At what strain along [001] under uniaxial stress does the density of MgZn2SnO4 (Cm) come to 5.531 g/cm³ within 0.006 g/cm³? I determined this with rev-vdW-DF2 calculations in VASP. The available runs cover 0, +1.5, +3 and +4.5 % and nothing in between.

Starting at 0 %, I obtain 5.596 g/cm³.
At this point the value was too high, and it is known that stretching a crystal usually lowers its density. Following that, I tried +1.5 %, which gave 5.563 g/cm³.
From a straight line through the last two runs I expect the target near +3.0 %, so I go to +3 %, the closest available. The result is 5.527 g/cm³.
That is close enough, so no further runs were needed.

For reference, here are all the runs from this entry, in the order they were made.

\begin{tabular}{lr}
\hline
strain (\%) & density (g/cm³) \\
\hline
0 & 5.596 \\
1.5 & 5.563 \\
3 & 5.527 \\
\hline
\end{tabular}